### The electron affinity of films with (11-20) faces and the choice of a crystal

The search covers 9 films with (11-20) faces, with an electron affinity of 4.21 eV, within 0.10 eV, as the aim. One candidate at a time is calculated with vdW-DF-cx in SIESTA. The calculations start from structures relaxed earlier with PBE. The following table gives, for each candidate, the band gap obtained in earlier calculations.

```
candidate        crystal structure    film  band gap (eV)
CsRbICl(11-20)                 R3m   7.7 Å          3.585
MgZn2Te3(11-20)               P3m1   8.9 Å          2.184
Ga3AsP2(11-20)                P3m1   5.9 Å          0.432
CdHgSeS(11-20)                P3m1   4.3 Å          2.073
InCuO2(11-20)                 R-3m   6.7 Å          0.314
BaSrO2(11-20)                 R-3m   5.7 Å          0.954
GaInN2(11-20)                  R3m  10.2 Å          0.658
AlN(11-20)                wurtzite   9.4 Å          3.009
Al4SiC2(11-20)                R-3m   3.6 Å          0.696
```

Since earlier results for films with (11-20) faces mostly pair a larger band gap with a smaller electron affinity, the search is steered accordingly.

For GaInN2(11-20), the first candidate, the electron affinity comes out as 4.59 eV. Since the result is too high, BaSrO2(11-20) is taken next, with its larger band gap of 0.954 eV. It gives 0.85 eV. A straight line through the last two results puts the target at a band gap of about 0.688 eV. Of the crystals left, Al4SiC2(11-20) comes nearest, at 0.696 eV, and gives 3.65 eV. The results so far, together with the rule that guided the search, place the band gap of the wanted crystal between 0.658 eV and 0.696 eV, yet no untried candidate falls in that interval. The closest result, 4.59 eV, belongs to GaInN2(11-20), and the search ends here after three runs.